The task is to find the pressure that gives AlSb (zinc blende) a minimum direct gap of 2.342 eV, to within 0.030 eV. The minimum direct gap is calculated with revTPSS in VASP. Runs are possible at 0, 1.5, 3 and 4.5 GPa and at no other setting.

The search starts at 3 GPa, where the value is 2.154 eV.

The first result is too low. A second run at 4.5 GPa is needed to see the trend, and it gives 2.329 eV.

The result falls within the tolerance around the target. The search is complete after two runs.